## Finding a target transverse speed of sound among crystals that contain gallium

Which of 13 crystals that contain gallium has a transverse speed of sound of 2.286 km/s, within 0.080 km/s? We calculate the transverse speed of sound one candidate at a time with SevenNet-0 in SevenNet.

For each candidate, the table gives the mean nearest-neighbour distance known from earlier calculations.

| candidate | mean nearest-neighbour distance (Å) |
|---|---|
| Ga4P3F3 (Cm) | 2.10 |
| AlGaCdS4 (P2) | 2.33 |
| Al2GaInO6 (Pm) | 1.88 |
| GaInAsP (I2_12_12_1) | 2.47 |
| La2AlGaO6 (C2/m) | 2.03 |
| Ga2Au (antifluorite) | 2.69 |
| GaAlSb2 (R3m) | 2.69 |
| Ga4Sb3P (P-43m) | 2.53 |
| BaAlGaH2O3 (P-62c) | 1.95 |
| Al2Ga4As3P3 (Cm) | 2.41 |
| ScGaO3 (C2/m) | 1.91 |
| ScGaO3 (R32) | 2.02 |
| Ti4Ga2FeCo5 (Amm2) | 2.47 |

Among crystals that contain gallium, a larger mean nearest-neighbour distance mostly goes with a lower transverse speed of sound, according to earlier results. This guides our choice of candidates.

1. We start with ScGaO3 (C2/m), which gives 3.658 km/s.
2. Since the value is too high, we choose Al2Ga4As3P3, with a larger mean nearest-neighbour distance of 2.41 Å, and obtain 2.763 km/s.
3. The value lies above the target, so the next candidate has a larger mean nearest-neighbour distance: Ga4Sb3P at 2.53 Å, giving 1.769 km/s.
4. The result falls short of the target. Next comes GaInAsP, whose mean nearest-neighbour distance is smaller at 2.47 Å, and it yields 2.275 km/s.

The result satisfies the target 2.286 km/s, so the search ends here. It takes four runs.